The aim is to find, among 13 films that contain germanium, a crystal whose ionisation energy is within 0.100 eV of 7.558 eV. Each candidate is calculated in turn with PBEsol in the unnamed code.

Earlier calculations give the following values of mean nearest-neighbour distance for the candidates.

```
candidate,crystal structure,film,mean nearest-neighbour distance (Å)
CdGeN2(010),Pna2_1,10.3 Å,1.9213
LiGe2N3(110),Cmc2_1,14.3 Å,1.8467
ZnBeGeSnP4(100),I-4,8.1 Å,2.2767
ThGeO4(110),I4_1/amd,12.8 Å,1.8592
CuGeAsSe(11-20),R3m,7.9 Å,2.3685
In2Ge2O7(110),C2/m,5.2 Å,1.8265
SiGeO4(100),P2_1,13.0 Å,1.6323
Ti2Pt2SiGe(11-20),R3m,10.4 Å,2.4798
ZrGeO4(010),Cmmm,6.7 Å,1.9090
Ge4Sn2Te3Se3(010),Cm,6.3 Å,2.6389
SrGeF6(001),Fm-3m,12.6 Å,1.8746
CaCdGeP2(11-20),P6_3mc,5.9 Å,2.4808
MgGeN2(11-20),P3m1,6.4 Å,1.8488
```

Since earlier results for films that contain germanium show that a larger mean nearest-neighbour distance mostly goes with a lower ionisation energy, the choice follows this trend. We start with CaCdGeP2(11-20), whose ionisation energy comes out as 4.677 eV. Too low. The next candidate has a smaller mean nearest-neighbour distance: In2Ge2O7(110), at 1.8265 Å, gives 7.460 eV. This result is within tolerance of the target, so this is the crystal sought.